Finding the biaxial strain in the (001) plane at which KLiTe (P4/nmm) reaches a target mean nearest-neighbour distance

The mean nearest-neighbour distance of KLiTe (P4/nmm) should come to 3.054 Å, within 0.001 Å. Calculations in GPAW 26.7.0 with r2SCAN+D3(BJ) show at which biaxial strain in the (001) plane this happens. Runs are possible only at -1.5, 0, +1.5 and +3 %.

The first try uses 0 % and yields 3.066 Å.

The value so far is too high. Since stretching a crystal usually moves its atoms apart, the next run uses -1.5 %. It gives 3.054 Å.

That is within the tolerance. The search ends after two runs.